In this exercise we look for the strain along [001] under uniaxial stress at which B2PN (P-4m2) has a volume per atom of 8.847 Å³, within 0.005 Å³. The calculations are done with GFN1-xTB in tblite 0.8.0. We are restricted to the settings -1, -0.5, 0, +0.5 and +1 %, and no other runs can be performed.

A first calculation at 0 % yields 8.867 Å³. At this stage the value is too high. It is known that stretching a crystal usually gives it more volume, and so the setting -1 % should bring the value closer to the target. The run gives 8.821 Å³. Drawing a straight line through the last two results, we expect the target near -0.43 %. We therefore run at -0.5 %, the closest setting available, and obtain 8.844 Å³. This falls within the tolerance, and with it the search ends after three runs in all.